Formation energy of Ga5In3C6 (Pm) as a function of share of Ga replaced by Tl

Using UPET 0.3.1 with PET-MAD-S 1.6, we search for the share of Ga replaced by Tl that brings the formation energy of Ga5In3C6 (Pm) to 0.677 eV/atom within 0.030 eV/atom. Calculations are available only at 0, 20, 60, 80 and 100 %.

A first calculation at 100 % yields 1.267 eV/atom. The opening run at an extreme setting came out too high, which leaves settings on one side only. At 60 %, the value is 1.076 eV/atom.

Continuing beyond the last setting to 0 % gives 0.670 eV/atom. This satisfies the tolerance, and the search is complete after three runs. An exact 0.677 eV/atom would follow at about 1.0 %, interpolated between runs.